The aim is to find the biaxial strain in the (0001) plane at which VN (NiAs type) has a mean nearest-neighbour distance of 2.023 Å, within 0.001 Å. Method: GFN1-xTB in tblite. Runs are possible only at the following settings: -1, -0.5, 0, +0.5 and +1 %.

The first run, at 0 %, gives 2.019 Å. So far the result is too low. Because stretching a crystal usually moves its atoms apart, the search moves to +0.5 %, which gives 2.023 Å. +0.5 % gives 2.023 Å. That meets the target, after two runs.